### Search over share of P replaced by As for a given lattice parameter a of ZnSiP2 (I-42d)

The aim is to find the share of P replaced by As at which the lattice parameter a of ZnSiP2 (I-42d) reaches 5.364 Å, to within 0.010 Å. This is answered with mBEEF calculations in VASP 6.6.1. Only the settings 0, 50, 75 and 100 % are available for these runs.

The first run, at 75 %, gives 5.572 Å. This is above the target, and a single run does not show which way to move, so a second run is made at 100 %. It gives 5.622 Å.

Since the value moved further from the target, the next run goes the other way, to 0 %. The result is 5.369 Å. With this the target of 5.364 Å is met to within tolerance, and no further runs are needed.